Which share of Si replaced by Ge puts the volume per atom of Si2SnC3 (P3m1) at 13.215 Å³, within 0.050 Å³? Calculations with PBEsol in VASP 6.6.1 settle it. Runs are only available at 0, 16.7, 50, 83.3 and 100 %.

Starting at 83.3 %: 13.038 Å³. That falls short, and the direction isn't clear from one run. At 50 % I get 12.665 Å³. A straight line through the last two runs reaches the target at about 99 %. The nearest available setting is 100 %, which gives 13.227 Å³. 100 % does it, with 13.227 Å³ against the target of 13.215 Å³. Total: three runs.